For Al2NiRu (P4/mmm), the strain along [001] under uniaxial stress is varied until the volume per atom is within 0.010 Å³ of 13.126 Å³. The runs use PBE in SIESTA. The available settings are limited to 0, +1.2, +2.4 and +3.6 %.

Starting at 0 %, the result is 12.935 Å³. So far the result is too low. It is known that stretching a crystal usually gives it more volume. This points to +2.4 % as the next setting, and it gives 13.069 Å³. A straight line through the last two runs reaches the target at about +3.4 %. The nearest available setting is +3.6 %, which gives 13.130 Å³. With this result the target of 13.126 Å³ is met within the tolerance, after three runs in total.